**Effect of biaxial strain in the (0001) plane on the volume per atom of AuSn (NiAs type)**

We want the biaxial strain in the (0001) plane at which AuSn (NiAs type) has a volume per atom of 23.191 Å³, to within 0.070 Å³. The runs below use r2SCAN+D3(BJ) in VASP 6.6.1. Keep in mind that the calculations are available at -2.4, -1.2, 0, +1.2 and +2.4 % and at no other settings.

A first calculation at 0 % returns 22.449 Å³.
At this point the result is too low. It is known that stretching a crystal usually gives it more volume. Following that, the next run uses +2.4 %, and the value there is 23.233 Å³.
This falls inside the tolerance, so no further runs are needed. In total the search took two runs.
For reference, interpolating between the runs puts exactly 23.191 Å³ at about +2.27 %.